# Progress on adjusting share of As replaced by Ge to bring the lattice parameter b of TaAs2 (C2/m) to a target value

At which share of As replaced by Ge does TaAs2 (C2/m) reach a lattice parameter b of 3.3945 Å, within 0.0005 Å? We settle this with MACE-MPA-0 calculations done in MACE. We can run the calculation at 0, 4.17, 8.33 and 12.5 %, but not at settings between these values.

A first run at 4.17 % yields 3.3929 Å. That is too low, and one run does not tell us which way to go, so we made a second run at 8.33 %. It gives 3.3893 Å. That moved away from the target, so we turned around and ran 0 %, which gives 3.3956 Å. We stopped here with no setting inside the tolerance. The results for 0 % and 4.17 %, two neighbouring settings, lie on either side of 3.3945 Å. The closest is 0 % with 3.3956 Å, and a straight line between the two points reaches the target near 1.7 %.

The following table gives every run from this report, listed in the order in which it was done.

| share replaced (%) | b (Å) |
|---|---|
| 4.17 | 3.3929 |
| 8.33 | 3.3893 |
| 0 | 3.3956 |